Search over the biaxial strain in the (001) plane for CoCuRu2 (Pmmm), target volume per atom 13.020 Å³, tolerance 0.030 Å³. Method MACE-MPA-0, program MACE. Runs can be set up at -3, -1.5, 0, +1.5 and +3 %. Intermediate settings are not possible.

At 0 % the first run gives 12.622 Å³. Current value: too low. Since stretching a crystal usually gives it more volume, the next setting is +3 %. Result: 13.034 Å³. That meets the target 13.020 Å³ within tolerance. Search stopped after two runs.